The question is which thickness of a hydrogen-capped film with (10-11) faces brings the minimum direct gap of Si (R-3) to 0.960 eV, within 0.050 eV. It is answered with LAK in VASP. The structures used here come from an earlier relaxation with PBE. Values are available at 5.8, 10.5, 15.1 and 19.8 Å. Other settings have no entries.

We start at 10.5 Å. This gives 1.341 eV.

The result is above the target. A second run at 5.8 Å shows the direction. It gives 1.997 eV.

This moved away from the target. So we go the other way, to 15.1 Å. The result is 1.080 eV.

Moving further in the same direction, we run at 19.8 Å. This gives 0.958 eV.

That is within the tolerance. In total the search took four runs.